The goal is a Sommerfeld coefficient of 4.48 mJ/(K²·mol of atoms), within 0.10 mJ/(K²·mol of atoms), among 12 crystals of space group P-6m2. We calculate candidates one by one with PBEsol+DMFT in w2dynamics 1.1.5 on the bands of Quantum ESPRESSO 7.5. The crystal structures used here are relaxed beforehand with r2SCAN. The DMFT results are for the paramagnetic state at 600 K.

Earlier calculations give the quasiparticle mass enhancement for every candidate, as the following table shows.

```
candidate   mass enhancement
V3MoN4                   1.2
CoCu7                    2.3
WMo3N4                   1.1
GaRu3Ge2                 1.4
Sr2NiCuAs2               1.5
Ti2Ta2VN5                1.3
TaMoN2                   1.1
NbMoN2                   1.1
Mo2P3                    1.1
W3MoN4                   1.0
TiTaAlC                  1.1
VMoN2                    1.2
```

Among crystals of space group P-6m2, a larger quasiparticle mass enhancement mostly goes with a larger Sommerfeld coefficient, according to earlier results. This guides which candidate we try.

For TiTaAlC, the first candidate, we get 0.82 mJ/(K²·mol of atoms). This is too low, so we move to a crystal with a larger quasiparticle mass enhancement: Sr2NiCuAs2, with 1.5. It gives 1.39 mJ/(K²·mol of atoms). Too low, so we pick CoCu7, with a larger quasiparticle mass enhancement of 2.3, and get 4.45 mJ/(K²·mol of atoms). That makes this crystal the one we want, and we stop here.